### Adjusting strain along [010] under uniaxial stress to reach a target minimum direct gap in Sn2OF5 (C2/m)

This search finds the strain along [010] under uniaxial stress that brings the minimum direct gap of Sn2OF5 (C2/m) to 2.537 eV, with a tolerance of 0.006 eV. All runs were done with LDA in GPAW. Keep in mind that the geometries come from an earlier relaxation with r2SCAN. Only the settings -2.4, -1.2, 0, +1.2 and +2.4 % can be used here, so any value in between has to be judged from these runs.

At 0 %, the result is 2.592 eV.

Too high. One run is not enough to know which way to go, so the next run is at -2.4 %. It gives 2.647 eV.

A linear estimate from the last two runs puts the target near +2.4 %. We run at +2.4 %, the closest available setting, and get 2.536 eV.

This is acceptably close to the target of 2.537 eV, so the search is complete.